Searching among crystals that contain scandium for a chosen Young's modulus

Among 13 crystals that contain scandium, we look for one whose Young's modulus is 75.4 GPa, to within 8.0 GPa. Each candidate is calculated separately with r2SCAN, using the unnamed plane-wave code. For reference, we list the volume per atom of each candidate. These values come from earlier calculations.

```
candidate,volume per atom (Å³)
YSc3O6 (Pmn2_1),11.059
ScGa11Ge6O30 (P1),11.153
La2ScAlO6 (R-3),12.062
Sc2AsPO8 (I-4m2),11.024
ScAlO3 (R3c),9.757
ScInO3 (R32),12.244
ScAlO3 (R-3),10.030
YScO3 (Pnma),12.249
La3ScN (Pm-3m),27.823
ThSc (P4/mmm),28.537
ScAlCu2O4 (P-3m1),11.307
Sc3Al2N5 (Immm),10.179
ScGaSiGeO7 (P1),11.261
```

The choice is guided by what earlier results show for crystals that contain scandium. Within this group, a larger volume per atom mostly comes with a lower Young's modulus. We start the search with ScAlCu2O4 and obtain 161.4 GPa. This is too high, so we turn to a crystal with a larger volume per atom: YScO3, whose volume per atom is 12.249 Å³. It gives 230.0 GPa. Against our rule of thumb, YScO3 takes us away from the target. Other factors besides the volume per atom must matter, and we proceed with the search. We are above the target, and a crystal with a larger volume per atom comes next: La3ScN, at 27.823 Å³. Its result is 79.8 GPa. This is close enough to the target, so we have found the crystal in question.